To find which of 10 films with (311) faces reached a surface energy of 2.6 J/m², within 0.1 J/m², candidates were calculated singly with PET-OMAD-S in UPET.

Earlier calculations had already given the mean nearest-neighbour distance of each candidate, as listed below.

\begin{tabular}{lrrr}
\hline
candidate & crystal structure & film & mean nearest-neighbour distance (Å) \\
\hline
Rh(311) & fcc & 3.4 Å & 2.5194 \\
Ru(311) & fcc & 13.5 Å & 2.5856 \\
Al2Pt(311) & antifluorite & 10.7 Å & 2.4837 \\
Sr(311) & bcc & 6.5 Å & 3.9629 \\
W(311) & bcc & 4.8 Å & 2.4833 \\
LiCd(311) & Fd-3m & 7.8 Å & 2.7411 \\
In(311) & fcc & 9.7 Å & 3.1484 \\
Nb(311) & bcc & 5.0 Å & 2.6555 \\
Al(311) & fcc & 3.6 Å & 2.7917 \\
Pd(311) & fcc & 10.5 Å & 2.6690 \\
\hline
\end{tabular}

For films with (311) faces, earlier results suggested that a larger mean nearest-neighbour distance usually meant a lower surface energy, so the search followed that lead.

Pd(311) was calculated first. Its surface energy came to 1.8 J/m². The value was too low, pointing to a smaller mean nearest-neighbour distance. The next candidate, W(311) with 2.4833 Å, gave 3.8 J/m². Joining the last two results with a straight line suggested a mean nearest-neighbour distance near 2.5947 Å. Ru(311), at 2.5856 Å, was the nearest remaining choice and gave 3.3 J/m². With the result too high, the next pick was Nb(311), whose mean nearest-neighbour distance was larger at 2.6555 Å. It gave 2.6 J/m². This crystal met the target, and the search ended there.